Tuning the mean nearest-neighbour distance of Ti2N (I4_1/amd) by biaxial strain in the (100) plane

The aim is to find the biaxial strain in the (100) plane at which Ti2N (I4_1/amd) has a mean nearest-neighbour distance of 2.0197 Å to within 0.0007 Å. Each run is a PBEsol calculation in GPAW. Only -1.5, -1, -0.5 and 0 % can be used as settings for the runs.

A first calculation at -0.5 % returns 2.0291 Å.
The current value is too high. It is known that stretching a crystal usually moves its atoms apart. Accordingly, -1.5 % comes next and yields 2.0193 Å.
That matches the target of 2.0197 Å within the tolerance, and the search stops here.
Exactly 2.0197 Å would lie at about -1.459 %, interpolated between the runs.